This section searches for the biaxial strain in the (111) plane that brings the volume per atom of BAs (zinc blende) to 13.91 Å³, within 0.06 Å³. All runs use PBEsol in GPAW 26.7.0. Our runs are limited to the settings -2.4, -1.2, 0, +1.2 and +2.4 %.

The first run, at 0 %, gives 13.60 Å³. The current value is too low, and stretching a crystal usually gives it more volume. The next setting is therefore +2.4 %. It returns 14.19 Å³. We fit a straight line to the last two runs and find the target at roughly +1.3 %. Running at +1.2 %, the nearest available setting, gives 13.89 Å³. The run at +1.2 % gives 13.89 Å³ and so meets the target. In all, we make three runs.

Here are all the runs described above, listed from first to last:

```
strain (%),volume per atom (Å³)
0,13.60
2.4,14.19
1.2,13.89
```